Using VASP with PBEsol, we go through 10 crystals of space group I-42d, one at a time, to find a basal-plane lattice thermal conductivity at 300 K of 38.5 W/(m K) within 2.0 W/(m K).

From earlier calculations we already know the transverse speed of sound of each candidate:

| candidate | transverse speed of sound (km/s) |
|---|---|
| CdGeAs2 | 2.276 |
| ZnSnP2 | 2.980 |
| GaAlAs2 | 3.029 |
| Be2SeS | 4.150 |
| ZnBeS2 | 3.709 |
| GaAlP2 | 3.890 |
| CdGeP2 | 2.826 |
| In2BiAs | 1.726 |
| GaAlN2 | 4.868 |
| MgSiAs2 | 2.744 |

Among crystals of space group I-42d, a higher transverse speed of sound has mostly gone with a higher basal-plane lattice thermal conductivity at 300 K in earlier results, which helps us decide what to try.

1. The search begins with GaAlN2, which gives 88.3 W/(m K).
2. Too high. We move to GaAlAs2, whose transverse speed of sound is lower at 3.029 km/s, and get 33.5 W/(m K).
3. That is too low, so the next candidate should have a higher transverse speed of sound: GaAlP2, with 3.890 km/s. It gives 40.1 W/(m K).

That meets the target of 38.5 W/(m K), and this crystal is the one we were after.